**Searching among crystals that contain barium for a crystal with a chosen formation energy**

The aim is to find which of 12 crystals that contain barium has a formation energy of -3.29 eV/atom, within 0.10 eV/atom, calculating one candidate at a time with MACE-MPA-0 in MACE 0.3.16.

Earlier calculations already provide mean nearest-neighbour distance for all candidates, summarised in this table.

| candidate | mean nearest-neighbour distance (Å) |
|---|---|
| BaMgGe (P4/nmm) | 3.0809 |
| BaCaTi2O6 (Amm2) | 2.0292 |
| Ba2ZrSnS6 (P4/mmm) | 2.7265 |
| Ba3Nb2SnO9 (P-3m1) | 2.2097 |
| BaAl2SnO6 (I-42m) | 2.0458 |
| Ba3Nb2SnO9 (P6_3/mmc) | 2.1971 |
| Ba10Al10InPb (Pmm2) | 3.1921 |
| BaSrTa2O6 (P4/mmm) | 2.2083 |
| BaSrTiRuO6 (P4_2/mmc) | 2.1599 |
| BaZrHfSnO6 (R3m) | 2.1698 |
| BaPd2As2 (I4/mmm) | 2.7711 |
| BaPt3O6 (Cmmm) | 2.0857 |

The choice of candidates draws on earlier results for crystals that contain barium, in which those with a larger mean nearest-neighbour distance mostly show a higher formation energy.

1. For the first candidate, Ba3Nb2SnO9 (P6_3/mmc), the formation energy comes out at -2.71 eV/atom.
2. Too high. Next is BaAl2SnO6, whose mean nearest-neighbour distance of 2.0458 Å is smaller, with a result of -2.44 eV/atom.
3. The result for BaAl2SnO6 moved away from the target, against the rule of thumb, so mean nearest-neighbour distance is not all that counts. The search goes on. Since the result is too high, BaCaTi2O6 is chosen next for its smaller mean nearest-neighbour distance of 2.0292 Å, and it gives -3.24 eV/atom.

The search is complete after three runs, since this crystal meets the target.